Finding a crystal with a chosen minimum direct gap among crystals that contain selenium

Using the unnamed code with r2SCAN+rVV10+SOC, I determine which of 13 crystals that contain selenium has a minimum direct gap of 0.758 eV, to within 0.040 eV, by calculating one candidate after another. Before starting, I collect the known mean nearest-neighbour distance of each candidate from earlier calculations in a table.

```
candidate,structure,mean nearest-neighbour distance (Å)
Ga3InSe4,P3m1,2.4968
Cd2TeSe,P3m1,2.6886
Cd2TeSe,R3m,2.6871
InSe,P6_3/mmc,2.6429
Zn4PbSe5,R3m,2.4864
MoSe2,R3m,2.5279
MoSe2,P6_3/mmc,2.5278
Cd3Te2Se,I-4m2,2.7407
Cd2TeSe,P-4m2,2.7006
WSe2,P6_3/mmc,2.5306
ZnSnSe2,P-6m2,2.5439
Sn3TeSe5,R3,2.7326
PbSe,Cmcm,2.7928
```

In earlier results for crystals that contain selenium, the ones with a larger mean nearest-neighbour distance have mostly shown a smaller minimum direct gap. This guides which candidate I try next.

1. Run 1: MoSe2 (R3m), with a minimum direct gap of 1.456 eV.
2. With the result above the target, I go to a larger mean nearest-neighbour distance and calculate Cd3Te2Se (2.7407 Å). It gives 0.766 eV.

This is the crystal sought. The search is complete.